The aim is to identify which of 12 crystals of space group Cm has a volume per atom of 26.466 Å³, to within 0.600 Å³. The volume per atom is calculated with PET-OMat-S in UPET 0.3.1, one candidate at a time. Values of the mean atomic mass, available beforehand for every candidate, are collected in the table below.

| candidate | mean atomic mass (u) |
|---|---|
| Si8GeSn6C | 63.85 |
| TiVO4 | 27.13 |
| AlIn5As6 | 87.55 |
| Si5SnPbC5 | 43.87 |
| Ge6SnTe6Se | 99.93 |
| AlGa3As3P | 61.49 |
| ZnCdSn2O6 | 51.12 |
| YGa5N6 | 43.46 |
| Si8GeSn3 | 54.45 |
| SiGeSn | 73.14 |
| AlGa3PN3 | 38.64 |
| Si9Ge | 32.54 |

For crystals of space group Cm, previous results suggest that the mean atomic mass and the volume per atom tend to rise together: those with a higher mean atomic mass mostly have a larger volume per atom. This serves as a guide in the present search. For Si5SnPbC5, the first crystal considered, the volume per atom comes out as 13.622 Å³. Since the result falls short of the target, the next candidate is chosen with a higher mean atomic mass. This is AlIn5As6, with a mean atomic mass of 87.55 u, and its calculation yields 28.542 Å³. The straight line defined by the last two results reaches the target at a mean atomic mass of approximately 81.47 u. The next calculation is therefore made for SiGeSn, whose mean atomic mass of 73.14 u is closest, and gives 26.358 Å³. As this value is within the tolerance of the target, the search is concluded, and this crystal is the one sought.